### Finding the thickness of a film with (001) faces that gives SiO2 (P4_12_12) the right minimum direct gap

The aim here is to find the thickness of a film with (001) faces at which the minimum direct gap of SiO2 (P4_12_12) reaches 3.554 eV, within 0.007 eV. Calculations with LDA in GPAW 26.7.0 provide the answer. All values refer to crystal structures that were relaxed beforehand with PBE. Runs are available at 7.1, 8.9, 10.7 and 12.4 Å and at no other settings.

The search begins at 7.1 Å, where the result is 3.491 eV. The search began at the edge of the range, where the result turned out too low. That narrowed the options to settings on one side only, and the following run, with 8.9 Å, gives 3.550 eV. The result sits close enough to the target to count as a hit, and the search finishes after two runs.